Which strain along [010] under uniaxial stress gives Mg2Cd (Cmcm) the volume per atom we want

At what strain along [010] under uniaxial stress does the volume per atom of Mg2Cd (Cmcm) come to 22.104 Å³, to within 0.010 Å³? I looked for it with MACE-MPA-0, run in MACE 0.3.16. Any run would have to use one of 0, +0.8, +1.6 and +2.4 %.

The first run, at +0.8 %, gives 22.030 Å³. Right now the value is too low. Since stretching a crystal usually gives it more volume, I moved to +1.6 %. The value there is 22.097 Å³. This is close enough to 22.104 Å³. The search ends after two runs.